### Crystals of space group P4mm that contain oxygen screened for a given minimum direct gap

Among 8 crystals of space group P4mm that contain oxygen, one with a minimum direct gap of 0.218 eV, within 0.050 eV, was sought. Each candidate was calculated in turn with LDA in SIESTA. Before these calculations, the structures had been relaxed with PBE+D3(BJ). For all candidates the mean atomic mass was known in advance:

```
candidate  mean atomic mass (u)
ZrCdBr2O2                  65.9
TiHgBi2O6                  76.2
Sn3PbO4                    78.4
KYScTaO6                   45.0
CdSnO2                     65.8
KYTaInO6                   52.0
MgZnSn2O4                  48.9
MgSn3O4                    55.6
```

The choice was guided by earlier results for crystals of space group P4mm that contain oxygen, in which a higher mean atomic mass mostly went with a smaller minimum direct gap.

The first candidate was CdSnO2, with a minimum direct gap of 1.048 eV.

The value was above the target. A higher mean atomic mass was needed, and Sn3PbO4, at 78.4 u, gave 0.197 eV.

The crystal sought had been found, after two runs.